The task: find, among 12 films that contain manganese, a crystal whose net spin moment per atom is 1.46 μB within 0.09 μB. We run r2SCAN in VASP, one candidate at a time. The atoms sit where a prior PBEsol relaxation put them. We already have the density of states near the Fermi level for all candidates from earlier calculations. Here they are.

<table>
<tr><th>candidate</th><th>crystal structure</th><th>film</th><th>DOS within 0.2 eV of the Fermi level (states/eV per atom)</th></tr>
<tr><td>MnFeCo(100)</td><td>I4mm</td><td>7.0 Å</td><td>0.7</td></tr>
<tr><td>Ba2TiMnTeSe5(10-10)</td><td>–</td><td>12 Å, Te at the surface</td><td>0.3</td></tr>
<tr><td>MnPdGe(10-10)</td><td>P-62m</td><td>16.3 Å</td><td>0.4</td></tr>
<tr><td>BaMn2Sb2(101)</td><td>I4/mmm</td><td>8.4 Å</td><td>0.4</td></tr>
<tr><td>MnFe(110)</td><td>CsCl type</td><td>3.9 Å</td><td>0.9</td></tr>
<tr><td>SrMn2P2(11-20)</td><td>P-3m1</td><td>3.8 Å</td><td>0.6</td></tr>
<tr><td>HfMnAl2Ge2(100)</td><td>–</td><td>8 Å, Hf at the surface</td><td>0.3</td></tr>
<tr><td>Mn2RuSi(110)</td><td>F-43m</td><td>8.1 Å</td><td>0.7</td></tr>
<tr><td>Mn2B(100)</td><td>I4/mcm</td><td>7.5 Å</td><td>0.6</td></tr>
<tr><td>HfMnAu(001)</td><td>–</td><td>12 Å, Mn at the surface</td><td>0.5</td></tr>
<tr><td>MnFeSi4(110)</td><td>–</td><td>8 Å, Mn at the surface</td><td>0.5</td></tr>
<tr><td>MnFe2(001)</td><td>Fmmm</td><td>6.0 Å</td><td>1.0</td></tr>
</table>

For films that contain manganese, earlier results point to a pattern: when the density of states near the Fermi level is higher, the net spin moment per atom is mostly larger as well. We choose candidates with that in mind.

The first candidate is MnFeSi4(110), and its net spin moment per atom comes out as 0.72 μB.

Too low, which points to a higher density of states near the Fermi level. MnFeCo(100), at 0.7 states/eV per atom, gives 2.69 μB.

Too high, which points to a lower density of states near the Fermi level. SrMn2P2(11-20), at 0.6 states/eV per atom, gives 1.43 μB.

So SrMn2P2(11-20) does it: 1.43 μB, reached in three runs.